The question is at which pressure the lattice parameter a of VGaO4 (Cmmm) reaches 6.25 Å, within 0.01 Å. We answer it with PBEsol calculations in VASP. For this question, the choice is limited to 0, 5, 10 and 15 GPa, since those are the only settings at which runs are possible.

At 0 GPa, the result is 6.29 Å.
At this point the result is too high. It is known that pressure usually shortens the lattice parameters. Following that, the next run uses 10 GPa, and the value there is 6.21 Å.
Fitting a straight line to the last two runs gives about 5.0 GPa. The nearest available setting, 5 GPa, yields 6.25 Å.
This is acceptably close to the target of 6.25 Å, so the search is complete.

All of the runs discussed so far are summarised below, in the order in which they were performed.

\begin{tabular}{lr}
\hline
pressure (GPa) & a (Å) \\
\hline
0 & 6.29 \\
10 & 6.21 \\
5 & 6.25 \\
\hline
\end{tabular}